We seek the pressure at which Ge5Te3Se2 (R-3m) has a mean nearest-neighbour distance of 2.8774 Å (tolerance 0.0020 Å). The mean nearest-neighbour distance is calculated with r2SCAN, using VASP 6.6.1. Only 0, 0.5, 1, 1.5 and 2 GPa may be used as settings for the runs.

We start at 2 GPa and obtain 2.8714 Å. The value so far is too low. Since pressure usually brings the atoms closer together, the next setting to try is 1 GPa, which gives 2.8867 Å. Linearly, the target would lie at about 1.61 GPa. The closest setting available is 1.5 GPa. It gives 2.8787 Å. The result agrees with the target of 2.8774 Å within the tolerance, so no further runs are needed.

The following table sets out each run in turn, in the order in which the calculations were made.

| pressure (GPa) | mean nearest-neighbour distance (Å) |
|---|---|
| 2 | 2.8714 |
| 1 | 2.8867 |
| 1.5 | 2.8787 |